Which of 14 crystals that contain tantalum has a density of states near the Fermi level of 0.803 states/eV per atom, within 0.050 states/eV per atom? We calculate the density of states near the Fermi level with revPBE in FLEUR MaX-R8.1, one candidate at a time. For the geometry, we relied on structures that had already been relaxed with PBE.

We already know the mean atomic mass of all candidates, as the following table shows.

| candidate | mean atomic mass (u) |
|---|---|
| TaC (NiAs type) | 96.5 |
| TaP (NiAs type) | 106.0 |
| TaNb2P3 (P-3m1) | 76.6 |
| Ta3Nb2C5 (I4/mmm) | 78.9 |
| TaCu (P4/mmm) | 122.2 |
| TiTaSi2 (Cmmm) | 71.2 |
| TaN (WC type) | 97.5 |
| TaGe (zinc blende) | 126.8 |
| TaSi (Cmmm) | 104.5 |
| TaW (P2/m) | 182.4 |
| ZrTa2 (cubic Laves) | 151.0 |
| HfTi3TaN5 (R3m) | 57.3 |
| TaNb2 (Fmmm) | 122.3 |
| HfTa3C4 (Pm-3m) | 96.2 |

Among crystals that contain tantalum, a higher mean atomic mass usually goes with a higher density of states near the Fermi level, according to earlier results. This helps us decide which candidate to try next.

We begin with HfTa3C4, which gives 0.286 states/eV per atom. The value lies below the target, so we turn to TaGe, whose mean atomic mass of 126.8 u is higher. It comes out at 0.835 states/eV per atom. This crystal matches the target of 0.803 states/eV per atom, so the search ends after two runs.